The question addressed is at which pressure the lattice parameter c of Si2SnC (Pmm2) comes to 5.27 Å, within 0.01 Å. It is answered with PBEsol calculations in VASP 6.6.1. Runs are restricted to 0, 2.5, 5 and 10 GPa.

The first run, at 5 GPa, gives 5.37 Å. The value obtained so far is too high. Since pressure usually shortens the lattice parameters, 10 GPa was run next, and 5.27 Å was obtained. With this, 5.27 Å is reached within the tolerance, and no further setting is tried.